Among 11 crystals that contain fluorine, one was sought with a density of 3.230 g/cm³, within 0.200 g/cm³. The PBEsol calculations, run in the unnamed code, took one candidate at a time. Each candidate's mean atomic mass was already available and is listed below.

```
candidate          structure  mean atomic mass (u)
AlTlF4                P4/mmm                 51.23
CaF2                  Pmc2_1                 26.02
CaMnF6                   R-3                 26.13
PbBrF             PbFCl type                102.03
KVF3        cubic perovskite                 29.41
Na2AgSbF6               I4/m                 38.96
H3CF                  P2_1/c                  6.81
BiOF                  P4/nmm                 81.33
Cs2GeF6                Fm-3m                 50.27
Zn3Sb4O6F6             I-43m                 47.01
TaF3               ReO3 type                 59.49
```

For crystals that contain fluorine, earlier results suggested that a higher mean atomic mass usually meant a higher density, so the search followed that lead.

The search began with Na2AgSbF6, which gave 3.882 g/cm³. That was too high, so the next candidate had a lower mean atomic mass: KVF3, with 29.41 u. It gave 3.432 g/cm³. Fitting a straight line to the two latest results gave a mean atomic mass of about 25.12 u. The nearest remaining candidate, CaF2 with 26.02 u, yielded 3.098 g/cm³. This was the crystal in question, since its value lay within the tolerance of the target.